**Ni3RuSiGe3 (Pm): density against biaxial strain in the (001) plane**

At what biaxial strain in the (001) plane does the density of Ni3RuSiGe3 (Pm) equal 8.04 g/cm³ to within 0.02 g/cm³? This is determined by PBEsol calculations in GPAW 26.7.0. The set of permitted settings is restricted to -2.4, -1.2, 0, +1.2 and +2.4 %.

Starting at 0 %, the result is 8.23 g/cm³. The setting +2.4 % is chosen next, since the value so far is too high and stretching a crystal usually lowers its density. The calculation at +2.4 % gives 8.03 g/cm³. The tolerance is met, and no further runs are needed. The search took two runs.